Which pressure gives AlRu (CsCl type) a Drude plasma energy of 7.68 eV, within 0.01 eV? We address this with PBE calculations in Quantum ESPRESSO 7.5. Calculations are available only at 0, 2.5, 5 and 7.5 GPa.

The initial setting is 5 GPa. It yields 7.84 eV. The result lies above the target. A second run at 2.5 GPa is needed to find the direction. It yields 7.76 eV.

Fitting a straight line to the last two points gives roughly 0.0 GPa. The nearest setting we can use is 0 GPa. It returns 7.68 eV. This agrees with the target within the tolerance, and the search ends.